There are 12 candidates, all crystals of three elements. The goal is a formation energy of -0.571 eV/atom, with a tolerance of 0.100 eV/atom. Calculations use PW91 in VASP, one crystal at a time.

The table lists the mean nearest-neighbour distance for each candidate. The values come from earlier calculations.

```
candidate	structure	mean nearest-neighbour distance (Å)
YTaO4	P-4m2	2.11
MgZnSe2	R-3m	2.71
VCr2O4	spinel	1.99
Si6GeSn	R3m	2.42
TaNbO5	Pm	1.95
Hf3Ti2N5	I4/mmm	2.19
Al2AsP	Cm	2.41
ZrWN2	R-3m	2.22
Al2AsP	R3m	2.41
TaSbO5	Pm	1.94
SiGeSn2	P-4m2	2.66
SiSn2C	P-4m2	2.37
```

The choice is guided by earlier results for crystals of three elements. There, a larger mean nearest-neighbour distance usually means a higher formation energy.

1. The first candidate is YTaO4. Its formation energy comes out at -3.153 eV/atom.
2. The result is too low. Next is SiGeSn2, with a larger mean nearest-neighbour distance (2.66 Å). It gives 0.095 eV/atom.
3. The value lies above the target. A candidate with a smaller mean nearest-neighbour distance is needed. Al2AsP (Cm), at 2.41 Å, gives -0.597 eV/atom.

This crystal fits the requirement. No further candidates are needed.